Search for a target band gap among crystals that contain silicon

Using r2SCAN in the unnamed code, the band gap is calculated for candidates from a set of 11 crystals that contain silicon, one after another, until one reaches 2.691 eV within 0.200 eV. Before these calculations, the structures had been relaxed with PBE.

The table lists each candidate together with its mean atomic mass, which is already known.

| candidate | structure | mean atomic mass (u) |
|---|---|---|
| NiPdSiGe | Pmn2_1 | 66.46 |
| Si2GeN4 | Pm | 26.40 |
| Zr3Si3N8 | Imm2 | 33.57 |
| Si5Ge2C5 | Cm | 28.81 |
| Mg2Zn2Si4P3N5 | P1 | 28.42 |
| SiGe4SnN8 | R3m | 39.24 |
| SiGe5N8 | Pm | 35.95 |
| ZrSi5N8 | I-4 | 24.55 |
| HfNbSiGeO8 | Cm | 41.68 |
| SiSn3O8 | Pmmm | 42.68 |
| TiV4Si3 | I4/mcm | 41.99 |

Earlier results for crystals that contain silicon show that those with a higher mean atomic mass mostly have a smaller band gap. This guides the choice of candidates.

The first calculation is made for NiPdSiGe and yields 0.000 eV.

Because the last result is too low, the search moves to a crystal with a lower mean atomic mass, namely SiSn3O8 (42.68 u). The result is 1.504 eV.

Since the result is below the target, a crystal with a lower mean atomic mass is chosen next. This is SiGe5N8, whose mean atomic mass is 35.95 u, and its result is 2.706 eV.

This is close enough to the target of 2.691 eV, and the search among the crystals ends here.